There are 11 films with (10-10) faces to choose from. We want a surface energy of 3.58 J/m², with a tolerance of 0.10 J/m². GPAW computes one candidate at a time with PBEsol.

From earlier calculations we have the following mean nearest-neighbour distances.

```
candidate,crystal structure,film,mean nearest-neighbour distance (Å)
ReB2(10-10),P6_3/mmc,10.0 Å,1.913
K2HgAs(10-10),P6_3/mmc,9.0 Å,3.090
AlAg(10-10),R-3m,5.9 Å,2.680
HfGaCo(10-10),P-62m,6.0 Å,2.481
V2C(10-10),CdI2 type,5.0 Å,1.966
CaCdPb(10-10),P-62m,6.7 Å,3.038
Cu5Pt(10-10),P-3m1,9.0 Å,2.486
YAgSi(10-10),P-62m,18.0 Å,2.732
LiYSi(10-10),P-62m,12.0 Å,2.734
CoSn(10-10),P6/mmm,7.5 Å,2.519
WN(10-10),NiAs type,9.8 Å,2.123
```

Earlier results for films with (10-10) faces show a pattern. Those with a larger mean nearest-neighbour distance mostly have a lower surface energy. This guides the choice. The first calculation is for Cu5Pt(10-10). It yields 1.81 J/m². This is too low. So a crystal with a smaller mean nearest-neighbour distance comes next. That is ReB2(10-10), with a mean nearest-neighbour distance of 1.913 Å. It gives 3.56 J/m². This crystal meets the target of 3.58 J/m². The search stops here.